# Adjusting share of Si replaced by Ge in SiO2 (rutile) until the density matches the target

Goal: a density of 5.7 g/cm³ for SiO2 (rutile), within 0.1 g/cm³, by tuning the share of Si replaced by Ge. Calculations: rigid-ion Morse in LAMMPS 22 Jul 2025. My runs have to be done at one of 0, 25, 50, 75 and 100 %.

I started at 100 % and got 6.2 g/cm³. My starting point was already at the end of the range, and the result there was too high. That leaves only one direction to go, so the next run was 75 %, which gave 5.7 g/cm³. Good enough: the result is within tolerance, and I made two runs in total.